# Control of mean nearest-neighbour distance in HfTa2NbN4 (P-6m2) by biaxial strain in the (0001) plane

This memo describes a search for the biaxial strain in the (0001) plane at which HfTa2NbN4 (P-6m2) has a mean nearest-neighbour distance of 2.218 Å, with a tolerance of 0.002 Å. The calculations use PBEsol in VASP. Only the following settings can be evaluated: 0, +1.2, +2.4 and +3.6 %.

The search begins at 0 %, which gives 2.196 Å. With the result too low, the next setting is chosen on the side indicated by physics: stretching a crystal usually moves its atoms apart. The run at +2.4 % returns 2.217 Å. This is within the tolerance of the target, and the search ends.